## Search over strain along [010] under uniaxial stress for a prescribed volume per atom of Na2Bi2SeS3 (Imm2)

The question is at which strain along [010] under uniaxial stress the volume per atom of Na2Bi2SeS3 (Imm2) equals 24.78 Å³, to within 0.03 Å³. It is answered by PBE calculations carried out in VASP. Runs are available only at the following settings: -3.6, -2.4, -1.2 and 0 %.

Starting at -3.6 %, the result is 24.28 Å³.
The current result is too low. It is known that stretching a crystal usually gives it more volume. Accordingly, -2.4 % is chosen next. Result: 24.42 Å³.
Assuming a linear dependence between the last two runs gives +0.7 %. The closest setting available, 0 %, yields 24.78 Å³.
The search is terminated: the tolerance is satisfied after three runs.